The search covers 13 crystals of space group P4/mmm and seeks a net spin moment per atom of 0.541 μB, within 0.070 μB, using LAK in VASP for one candidate after another. The crystal structures come from an earlier relaxation with a different method, PBE. The table below lists the density of states near the Fermi level for each candidate, taken from earlier calculations.

\begin{tabular}{lr}
\hline
candidate & DOS within 0.2 eV of the Fermi level (states/eV per atom) \\
\hline
Y2NiSiO6 & 0.059 \\
Mn2FePt & 0.627 \\
Ba2TiTaO6 & 0.220 \\
CaFeCO2 & 0.187 \\
FeCo2Ni & 0.650 \\
NiPt & 0.824 \\
NbFePb2O6 & 0.050 \\
BaFeCO2 & 0.151 \\
SrFeCO2 & 0.177 \\
PrTiSO2 & 0.796 \\
MnCr2Fe & 0.924 \\
Mn4Zn3Au & 0.402 \\
FePbCO2 & 0.128 \\
\hline
\end{tabular}

Among crystals of space group P4/mmm, a higher density of states near the Fermi level mostly goes with a larger net spin moment per atom, according to earlier results. The search uses this to choose candidates.

The first candidate is MnCr2Fe. Its net spin moment per atom is 0.690 μB. The result exceeds the target. The search moves to a lower density of states near the Fermi level and takes PrTiSO2 (0.796 states/eV per atom), which gives 0.497 μB. The search ends here, after two runs, with this crystal as the answer.